Which of 8 crystals of space group Cmcm comes to a minimum direct gap of 2.5 eV, within 0.1 eV, was determined through successive LDA calculations in GPAW, one candidate per run. The crystal structures used in these calculations had previously been relaxed with r2SCAN+D3(BJ).

The mean atomic mass of each candidate is already known and is listed in the following table.

| candidate | mean atomic mass (u) |
|---|---|
| AgBiSCl2 | 83.96 |
| CuBiSeCl2 | 84.48 |
| LiBiSCl2 | 63.78 |
| NbAuSe2O7 | 50.89 |
| NaNbSe2O7 | 35.08 |
| NbCuSe2O7 | 38.76 |
| LiNbSe2O7 | 33.62 |
| NbAgSe2O7 | 42.79 |

In earlier results for crystals of space group Cmcm, the minimum direct gap mostly falls as the mean atomic mass rises, and this relation guided which candidate came next.

The initial candidate, NbCuSe2O7, has a calculated minimum direct gap of 0.3 eV.

The value being too low, the search turns to LiNbSe2O7, which has a lower mean atomic mass (33.62 u). Its calculated value is 2.4 eV.

After two runs, LiNbSe2O7 gives 2.4 eV, which satisfies the target.